Calculations with PBE+D3(BJ), performed in VASP 6.6.1, are used to determine the biaxial strain in the (0001) plane at which Ga3InTe2Se2 (P3m1) attains a volume per atom of 28.7 Å³, to within 0.1 Å³. The set of settings at which calculations were possible is limited to -1, 0, +1 and +2 %.

The starting point is 0 %, for which the calculation returns 28.3 Å³.

The value obtained so far is too low. Since stretching a crystal usually gives it more volume, the next run uses +2 %, which gives 29.0 Å³.

Drawing a straight line through the two most recent results suggests about +1.1 %. The run is therefore made at +1 %, the nearest available setting, and yields 28.7 Å³.

With this result inside the tolerance, the search is complete after three runs.